## Electron affinity of InSiTe3 (single layer) as a function of biaxial strain in its plane

This part of the data set records a search for the biaxial strain in its plane that brings the electron affinity of InSiTe3 (single layer) to 4.225 eV, to within 0.020 eV, using calculations with r2SCAN in VASP 6.6.1. Runs can be carried out at -3, -1.5, 0, +1.5 and +3 % and at no other settings.

Starting at 0 %, the value obtained is 4.391 eV. The value is above the target. Since one run alone does not tell in which direction to go, a second one follows at +1.5 %, giving 4.501 eV. Since the previous step led away from the target, the setting is changed the other way, to −1.5 %, where the value is 4.284 eV. From a straight line through the previous two points, the target should lie at about −2.3 %. The run at −3 %, the closest setting available, returns 4.178 eV. No setting met the tolerance. −3 % and −1.5 % are neighbouring settings whose results lie on either side of the target of 4.225 eV, but neither comes close enough. The closer of the two is −3 %, with 4.178 eV, and a straight line between the two results reaches the target at about −2.3 %.